Screening crystals that contain titanium by bulk modulus

One at a time, candidates from 11 crystals that contain titanium are calculated with PET-OMat-S in UPET 0.3.1 until one shows a bulk modulus of 177.92 GPa, within 6.00 GPa. The mean nearest-neighbour distance of every candidate is known from previous calculations and is collected in the following table.

```
candidate   structure  mean nearest-neighbour distance (Å)
Hf2Ti2CN3         R3m                               2.1990
HfTi2C2N         I4mm                               2.1306
HfTi5N6          P2/m                               2.1249
Ti3CN2           C2/m                               2.1272
ZrTiSn2S8        C2/m                               2.5120
Ti2PdPtGe4         Pm                               2.5994
TiMo3N4         Pm-3m                               2.1559
Ti3Co          P4/mmm                               2.6458
TiTa2NbO8        Pmmm                               2.0120
HfTiV2O8           P1                               1.9119
TiNi4As2     P4_2/mnm                               2.3865
```

Previous results for crystals that contain titanium show mean nearest-neighbour distance and bulk modulus mostly moving in opposite directions, those with a larger mean nearest-neighbour distance having a lower bulk modulus. This guides the selection.

Ti3CN2 is taken first, with a result of 254.65 GPa. This is too high, so a crystal with a larger mean nearest-neighbour distance comes next: TiNi4As2, with a mean nearest-neighbour distance of 2.3865 Å. It gives 166.89 GPa. Since the value is too low, Hf2Ti2CN3 is chosen next for its smaller mean nearest-neighbour distance of 2.1990 Å. It yields 249.45 GPa. After three runs, the search closes without a crystal of the required kind. The rule applied throughout, together with the values obtained, points to a mean nearest-neighbour distance between 2.1990 Å and 2.3865 Å, yet no remaining candidate lies in that range. Of the computed crystals, TiNi4As2 comes nearest, with 166.89 GPa.